Question: which of 14 crystals that contain arsenic has a Young's modulus of 87.67 GPa, within 2.00 GPa? We calculate the Young's modulus one candidate at a time, using MACE-MPA-0+D3(BJ) in MACE 0.3.16. The table below shows the mean nearest-neighbour distance for each candidate. These values come from earlier calculations.

```
candidate       structure  mean nearest-neighbour distance (Å)
Al3SbAs2             Imm2                               2.4777
AlGa3In2Sb2As4         Cm                               2.5228
In6SbAs4P              Cm                               2.6178
Li6AsPO8               Pm                               1.7535
Al4SbAs2P            P3m1                               2.4382
Al3InB2As4P2           C2                               2.2700
Ga2AsP                R3m                               2.3825
Al2In3As5              Cm                               2.5252
GaIn5As5P              Pm                               2.5588
As2Se2S                Cm                               2.4678
Al4As3PO16            I-4                               1.6791
In6SbAs5             P3m1                               2.6634
Al6SbAs3P2             Cm                               2.4104
Al6Sb2As3P             Cm                               2.4394
```

Earlier results for crystals that contain arsenic show a trend. Those with a larger mean nearest-neighbour distance mostly have a lower Young's modulus. We use this to guide the choice.

We start with Al3SbAs2. The result is 82.83 GPa.

This is too low. So we pick a crystal with a smaller mean nearest-neighbour distance: Al6SbAs3P2, at 2.4104 Å. It gives 95.97 GPa.

The last two results suggest, by a straight line, a mean nearest-neighbour distance of about 2.4529 Å. Among those left, Al6Sb2As3P is nearest with 2.4394 Å. It yields 86.67 GPa.

This crystal meets the target of 87.67 GPa within the tolerance. We stop here, after three runs.